The task is to find the share of Sr replaced by Ca that gives SrHg (CsCl type) a lattice parameter c of 6.6743 Å, to within 0.0200 Å. The runs use PBEsol in VASP 6.6.1. Calculations are available only at the following settings: 0, 33.3, 66.7 and 100 %.

At 66.7 %, the result is 6.5835 Å. Since the result is too low and one run cannot tell the direction, a second run follows at 100 %. It gives 6.4492 Å.

The linear estimate from the last two runs is about 44 %. We take 33.3 %, the nearest setting available, and obtain 6.6835 Å. Here the result meets the tolerance, and the search ends.